At which biaxial strain in the (001) plane does the in-plane stress of GaAlN2 (P-4m2) come to 2.43 GPa, within 0.30 GPa? Calculations with PBEsol, performed in VASP 6.6.1, are used to answer this. Only the following settings can be evaluated: -1, -0.5, +0.5 and +1 %.

The first run, at -0.5 %, gives -1.35 GPa. With the result too low, the next setting is chosen on the side indicated by physics: more stretching needs more tensile stress. The run at +0.5 % returns 1.30 GPa. Drawing a straight line through the two most recent results gives an estimate of about +0.93 %. At +1 %, the nearest setting available, the value is 2.55 GPa. This meets the tolerance, and the search is complete after three runs.

The table below lists each run described above, in the order performed.

| strain (%) | in-plane stress (GPa) |
|---|---|
| -0.5 | -1.35 |
| 0.5 | 1.30 |
| 1 | 2.55 |